### Finding the biaxial strain in the (001) plane that gives CoNi2PdSi4 (Pm) a chosen mean nearest-neighbour distance

The task is to find the biaxial strain in the (001) plane at which CoNi2PdSi4 (Pm) has a mean nearest-neighbour distance of 2.297 Å. A result within 0.002 Å counts. We use MS-B86bl in VASP 6.6.1. Runs are possible at -3, -1.5, 0, +1.5 and +3 %, and at no other setting.

Our starting point is 0 %. There the value is 2.290 Å. So far the value is too low. Since stretching a crystal usually moves its atoms apart, the search moves to +3 %. That run gives 2.307 Å. A linear estimate from the last two runs puts the target near +1.2 %. We take the closest setting we have, +1.5 %. The result is 2.298 Å. That meets the tolerance. No further runs are needed.